We sought the biaxial strain in the (0001) plane at which the volume per atom of Mo3SnS8 (P-6m2) reaches 18.78 Å³, within 0.02 Å³, using rev-vdW-DF2 calculations in VASP. No setting other than -0.5, 0, +0.5 and +1 % is accessible to the calculations.

The starting point was 0 %, which gave 18.91 Å³. So far the result is too high. It is known that stretching a crystal usually gives it more volume. The search therefore moves to −0.5 %. There the value is 18.77 Å³. This meets the tolerance. In total, the search required two runs.